At which biaxial strain in the (001) plane does the volume per atom of Ga2FeTe4 (P-42m) come to 30.782 Å³, within 0.050 Å³? This is determined with PBE in VASP. Calculations are available only at -1, 0, +1 and +2 %.

At +2 %, the first run yields 31.688 Å³. The current value is too high, and stretching a crystal usually gives it more volume. Accordingly, +1 % is tried next and yields 31.388 Å³. A straight line through the last two runs reaches the target at about −1.0 %. The nearest available setting, −1 %, gives 30.759 Å³. This is within tolerance of the target, and the search ends.